Here, PBE calculations in VASP 6.6.1 locate the thickness of a film with (001) faces that gives SiO2 (P4_12_12) an electron affinity of 4.506 eV to within 0.007 eV. Runs are possible at 7.1, 8.8, 10.6 and 12.4 Å only.

The first run, at 12.4 Å, gives 4.411 eV. The opening run takes the outermost setting and falls short of the target. No setting lies further out, so the next candidate is 8.8 Å. It gives 4.502 eV. This lies within the tolerance, so the search stops here.